**Determination of the share of Hf replaced by Ti at which ZrHf3S8 (P2/m) reaches a specified lattice parameter b**

The following runs, performed with PBE+D3(BJ) in VASP, seek the share of Hf replaced by Ti that brings the lattice parameter b of ZrHf3S8 (P2/m) to 3.4376 Å, with a tolerance of 0.0090 Å. Calculations are available only at the following settings: 0, 33.3, 66.7 and 100 %.

The first run, at 0 %, gives 3.6070 Å. At the extreme setting used first, the value was too high. This leaves only the settings on one side to be tried. The run at 66.7 % gives 3.4977 Å. The change went the right way but fell short of the target. The setting is therefore moved further, to 100 %, where the result is 3.4352 Å. The deviation from the target is within the tolerance, and the search stops here.